We seek the share of Ti replaced by Ga at which TiO2 (Pbcn) has a maximum gap near the Fermi level of 2.66 eV, to within 0.03 eV, and determine it with PBEsol+U calculations in SIESTA. Before these calculations were made, the structures were relaxed with r2SCAN, a different method. We are restricted to the settings 0, 6.25, 12.5 and 25 %, since these are the only ones for which calculations can be run.

The search starts at 6.25 %, where the calculation gives 2.86 eV. This is too high, and a single run does not tell us in which direction to move, so a second run is made at 25 %. It gives 2.38 eV. A linear estimate from the last two runs places the target near 14.1 %. We take the nearest available setting, 12.5 %, and obtain 2.67 eV. The run at 12.5 %, giving 2.67 eV, meets the target of 2.66 eV. In all, three runs were needed.